Exercise: the biaxial strain in the (010) plane that gives GaInN2 (Cm) a chosen band gap

Find the biaxial strain in the (010) plane at which GaInN2 (Cm) has a band gap of 0.66 eV, within 0.01 eV. The runs use LDA in SIESTA. The geometries come from an earlier relaxation with another method, PBEsol. Runs are possible only at -2.25, -1.5, -0.75 and 0 %.

We begin at 0 % and obtain 0.56 eV.

The first run, at an end of the range, falls short, so the remaining candidates all lie on one side of it. The next, −0.75 %, yields 0.66 eV. This lies within the tolerance, so the search ends after two runs.